At what strain along [0001] under uniaxial stress does the mean nearest-neighbour distance of Zr2Hf3C5 (R-3m) reach 2.3129 Å, within 0.0006 Å? Calculations with PBEsol in VASP were used to find out. Bear in mind that we can only look at -1, 0, +1 and +2 %, since those are the settings for which runs can be done here.

The first run, at +1 %, gives 2.3168 Å.
The value so far is too high. Since stretching a crystal usually moves its atoms apart, the next setting to try is −1 %, which gives 2.3086 Å.
From the last two runs, a linear estimate places the target at about 0.0 %. At 0 %, the closest available setting, the result is 2.3126 Å.
This is within the tolerance of the target, so the search stops here after three runs.